Which of the 9 crystals of space group Pm-3m reaches a volume per atom of 12.60 Å³, within 1.00 Å³? The candidates are calculated in turn with PBE, using the unnamed code. The mean atomic mass is already known for each candidate and is listed below.

| candidate | mean atomic mass (u) |
|---|---|
| CdBi3O | 151.1 |
| Mo2C3 | 45.6 |
| Hf3PtBi | 187.9 |
| InBi3O | 151.6 |
| Cs3Cl2 | 93.9 |
| Li2Ag3 | 67.5 |
| K4I3Br | 77.1 |
| WC4 | 46.4 |
| Be4Se | 23.0 |

Earlier results for crystals of space group Pm-3m show that those with a higher mean atomic mass mostly have a larger volume per atom. This guides the choice of the next candidate.

The calculation for InBi3O, the first candidate, yields 25.91 Å³. The value is above the target, which points to a lower mean atomic mass. Accordingly, Cs3Cl2 (mean atomic mass 93.9 u) is calculated and gives 62.55 Å³. This departs from the rule of thumb: Cs3Cl2 lies further from the target. The mean atomic mass is thus not the only factor, and the search proceeds. Since the value lies above the target, Be4Se follows, with its lower mean atomic mass of 23.0 u. It yields 12.40 Å³. The result falls within the tolerance, and the search among the crystals stops here after three runs.